In this exercise, the pressure is varied until the volume per atom of TaCuAg2Te4 (P-42m) equals 27.0 Å³ within 0.4 Å³. The values are calculated with SevenNet-l3i5 using SevenNet 0.13.0. Calculations are available only at the following settings: 0, 1.5, 3 and 6 GPa.

At 0 GPa, the initial run gives 32.5 Å³. We know from physics that pressure lowers the volume per atom. With the present value too high, the appropriate next setting is 3 GPa, and the calculation there gives 28.4 Å³.

We have moved the right way but have not yet gone far enough. A run at 6 GPa gives 26.2 Å³. No available setting meets the target of 27.0 Å³. It lies between the results for the neighbouring settings 3 GPa and 6 GPa, but both fall outside the tolerance. The nearest result is that for 6 GPa, namely 26.2 Å³, and linear interpolation places the target at about 4.9 GPa.